### The share of Mg replaced by Sn at which Mg2SiGeN4 (Pc) attains a given volume per atom

The question is at which share of Mg replaced by Sn the volume per atom of Mg2SiGeN4 (Pc) reaches 13.45 Å³, within 0.10 Å³. Calculations with PBE in SIESTA answer it. Runs could be performed at 0, 25, 50, 75 and 100 % and at no other settings.

Starting at 100 %, the result is 13.92 Å³.

The first run, at the extreme end of the available settings, gives a value above the target, so only the settings on one side remain. The next is 50 %, which gives 13.18 Å³.

A straight line through the last two runs reaches the target at about 68 %. The nearest available setting, 75 %, gives 13.47 Å³.

This lies within the tolerance, and the search ends after three runs.